# Biaxial strain in the (001) plane and the band gap of Si5Ge (I-4m2)

The search described here concerns the biaxial strain in the (001) plane at which the band gap of Si5Ge (I-4m2) attains 0.463 eV, allowing a deviation of 0.020 eV. It relies on calculations with PBE, run in GPAW. Calculations can be performed only at the following settings: -2.25, -1.5, -0.75 and 0 %.

The starting point is −0.75 %, which gives 0.510 eV. The result lies above the target. Since one run alone does not show which way to go, a further calculation follows at 0 %. It yields 0.572 eV. A straight line fitted to the last two values meets the target at approximately −1.32 %. The run at −1.5 %, the setting closest to this estimate, returns 0.421 eV. Although the results for the adjacent settings −1.5 % and −0.75 % enclose the target of 0.463 eV, both lie outside the tolerance. Of the two, −1.5 % gives the closer value, 0.421 eV. On a linear interpolation the target would be reached at about −1.15 %.

The complete set of runs is given in the table below, in chronological order.

| strain (%) | band gap (eV) |
|---|---|
| −0.75 | 0.510 |
| 0 | 0.572 |
| −1.5 | 0.421 |